The ionisation energy of 10 films that contain aluminium is computed candidate by candidate at the PBE level in Quantum ESPRESSO until a value of 6.58 eV within 0.06 eV is obtained. Earlier calculations provide the band gap of every candidate, and these values are collected below.

| candidate | crystal structure | film | band gap (eV) |
|---|---|---|---|
| Al4GeO8(001) | C2/m | 7.6 Å | 1.67 |
| AlCuSe2(110) | I-42d | 10.0 Å | 1.22 |
| AlIn4As5(11-20) | R3m | 6.5 Å | 0.54 |
| Al2AsP(100) | P-4m2 | 13.9 Å | 0.90 |
| InAlN2(11-20) | – | 7 Å, Al at the surface | 1.06 |
| AlFeF5(100) | Immm | 7.2 Å | 0.18 |
| Al3Ga2As2P3(100) | Imm2 | 5.9 Å | 0.46 |
| GaAlAs2(11-20) | R3m | 4.1 Å | 1.74 |
| AlPO4(100) | I-4 | 10.2 Å | 3.84 |
| AlGa3Sb2As2(11-20) | P3m1 | 8.4 Å | 1.06 |

The choice of candidates is guided by earlier results for films that contain aluminium, in which those with a larger band gap mostly show a higher ionisation energy.

The first candidate, AlGa3Sb2As2(11-20), yields an ionisation energy of 4.97 eV.

A larger band gap is sought next because the value is too low, and Al4GeO8(001), with a band gap of 1.67 eV, gives 6.59 eV.

This result is within the tolerance, so this crystal was identified as the one sought.